### The thickness of a film with (010) faces at which LiPbIO (C2/m) reaches a target minimum direct gap

We search for the thickness of a film with (010) faces that sets the minimum direct gap of LiPbIO (C2/m) to 3.1 eV within 0.1 eV. Each run uses PBE in VASP. Calculations are available only at 4.1, 6.1, 8.1 and 10.1 Å.

We start at 8.1 Å. This gives 2.8 eV. This value is too low. One run does not show the direction, so we try 6.1 Å. It gives 2.9 eV. The last step approached the target without reaching it. We push on to 4.1 Å and obtain 3.1 eV. This agrees with the target within the tolerance, and the search ends.